A crystal with the wanted density of states near the Fermi level among crystals of space group I4/mmm

The task here is to pick out, from 9 crystals of space group I4/mmm, one with a density of states near the Fermi level of 0.336 states/eV per atom to within 0.020 states/eV per atom. The density of states near the Fermi level is calculated one crystal after another, using PBEsol in SIESTA 5.4.2. All structures come from an earlier relaxation with r2SCAN.

For reference, the mean atomic mass of each candidate, known beforehand:

| candidate | mean atomic mass (u) |
|---|---|
| ZrNb2CN2 | 52.84 |
| Sc2NiO4 | 30.37 |
| Sr2WO4 | 60.44 |
| Ta3W2 | 182.11 |
| Fe2CoPt5 | 143.25 |
| Nb2Mo3 | 94.73 |
| CoNi2Si6 | 38.31 |
| CaPd2As2 | 80.55 |
| Ba2Fe2H2Se2O | 62.48 |

Among crystals of space group I4/mmm, a higher mean atomic mass has mostly gone with a higher density of states near the Fermi level in earlier results, so the search uses that as a guide.

The first run is for CoNi2Si6: 0.158 states/eV per atom.

That's too low, so next is a crystal with a higher mean atomic mass: CaPd2As2, at 80.55 u. It gives 0.373 states/eV per atom.

A straight line through the last two results puts the target at a mean atomic mass of about 73.28 u. Among the remaining candidates, Ba2Fe2H2Se2O comes nearest, at 62.48 u. It gives 0.345 states/eV per atom.

That matches the target of 0.336 states/eV per atom, and the search is done after three runs.